The question here is at which shear strain between [11-20] and [1-100] the mean nearest-neighbour distance of BN (P6_3/mmc) reaches 1.4407 Å, within 0.0004 Å. We answer it with rev-vdW-DF2 calculations in VASP 6.6.1. Runs can be done at 0, +0.75, +1.5 and +2.25 %, but not at any setting in between or beyond.

A first calculation at 0 % yields 1.4491 Å. The first run used the setting at one end of the range, and its value came out too high. That leaves only settings on one side, so the next run uses +0.75 %. It gives 1.4464 Å. A linear estimate from the last two runs points to about +2.33 %. We use +2.25 %, the nearest setting we can run, and obtain 1.4409 Å. That meets the target of 1.4407 Å. The search is complete after three runs.